Matching a target elastic constant C11 among crystals of space group P3m1 that contain carbon

Among 12 crystals of space group P3m1 that contain carbon, which one reaches an elastic constant C11 of 75 GPa, within 10 GPa? Calculations with PET-OMAD-S in UPET 0.3.1 go through them one at a time.

The table below shows each candidate's formation energy, as found in earlier calculations.

| candidate | formation energy (eV/atom) |
|---|---|
| TaSi3Ge3C | 0.1875 |
| ZrHfWC3 | -0.6723 |
| V3Al2WC2 | -0.4606 |
| ZrSi3Ge3C | 0.0001 |
| ZrGeC2 | 0.2523 |
| Si4SnC5 | 0.0413 |
| Si4PbC5 | 0.2400 |
| Zr2NbCN2 | -1.4868 |
| Zr2TaC2N | -1.1792 |
| HfGeSnC | 0.3976 |
| Si4GeC5 | -0.1319 |
| SnPb2C | 0.8002 |

Previous results for crystals of space group P3m1 that contain carbon point to a simple pattern. Where the formation energy is higher, the elastic constant C11 is mostly lower, and the search follows that.

1. The first candidate is HfGeSnC, with an elastic constant C11 of 146 GPa.
2. Above target. Next is SnPb2C, chosen for its higher formation energy (0.8002 eV/atom), and it gives 69 GPa.

That is a match, which ends the search after two runs.